Which of 8 crystals of four elements has a formation energy of −0.581 eV/atom, within 0.080 eV/atom? The formation energy is calculated for one candidate at a time with vdW-DF-C09 in SIESTA 5.4.2.

The volume per atom of each candidate is known from earlier calculations. The table lists it.

```
candidate   structure  volume per atom (Å³)
SrHf2SnO6      P4/mmm                13.867
TaNbW2Te8       P-6m2                25.490
VInSi2O8        I-4m2                10.240
MgZn3Ge2O8       R-3m                10.441
Al2InP2N         P3m1                18.880
SnPb4TeSe4        R3m                29.709
Ca2NbPbO6      P4/mmm                14.405
ScGaCu2O4        P2/m                11.892
```

Earlier results on crystals of four elements give a trend. Where the volume per atom is larger, the formation energy is mostly higher. The choice of candidate follows it.

1. The search starts with SrHf2SnO6. The result is −3.207 eV/atom.
2. This is below the target. A candidate with a larger volume per atom is needed, and SnPb4TeSe4 (29.709 Å³) is chosen. It gives −0.553 eV/atom.

This crystal is the one sought. No further candidates need checking.